### Search over share of P replaced by Sb for a target density of B2PN (P3m1)

For B2PN (P3m1), the share of P replaced by Sb is sought at which the density equals 5.235 g/cm³ to within 0.100 g/cm³. The runs were made in CP2K with PBE. Runs are possible at 0, 33.3, 66.7 and 100 % and at no other settings.

A first run was made at 66.7 %, giving 4.770 g/cm³.

As the value is too low and the direction could not yet be judged, a second run was carried out at 100 %. A value of 5.274 g/cm³ was obtained. The tolerance is met, so the search is ended here.